In3SbP2 (I-4m2): determination of the biaxial strain in the (110) plane that yields a specified mean nearest-neighbour distance

This section determines the biaxial strain in the (110) plane required for In3SbP2 (I-4m2) to reach a mean nearest-neighbour distance of 2.6425 Å within 0.0007 Å. All runs were performed in UPET at the PET-OMat-S level. Calculations are available only at -1.5, -1, -0.5 and 0 %.

The search was started at 0 %, where a value of 2.6481 Å was obtained. Because stretching a crystal usually moves its atoms apart, a result that is too high indicates on which side the next setting lies. -0.5 % was therefore run, giving 2.6439 Å. The change was in the right direction but insufficient, and -1 % was therefore tried next, yielding 2.6402 Å. Between -1 % and -0.5 %, two adjacent settings, the target of 2.6425 Å is crossed, but neither result is close enough to it. The nearest value is 2.6439 Å, for -0.5 %. By linear interpolation, the target would be reached at about -0.69 %.